The aim here is to find the biaxial strain in the (0001) plane at which GeSnTe2 (R-3m) has a density of 6.497 g/cm³, within 0.010 g/cm³. The density was calculated with PBEsol in GPAW 26.7.0. Runs could be performed only at 0, +1.2, +2.4 and +3.6 %.

A first run at 0 % gives 6.577 g/cm³. At this point the value is too high. It is known that stretching a crystal usually lowers its density. Following this, we chose +2.4 %, which gives 6.416 g/cm³. The linear estimate based on the last two runs is about +1.2 %. At +1.2 %, the nearest setting available, the result is 6.495 g/cm³. That result lies within the tolerance, so the search stops after three runs.

Each run mentioned in the text appears in the table below, arranged in the order of calculation.

| strain (%) | density (g/cm³) |
|---|---|
| 0 | 6.577 |
| 2.4 | 6.416 |
| 1.2 | 6.495 |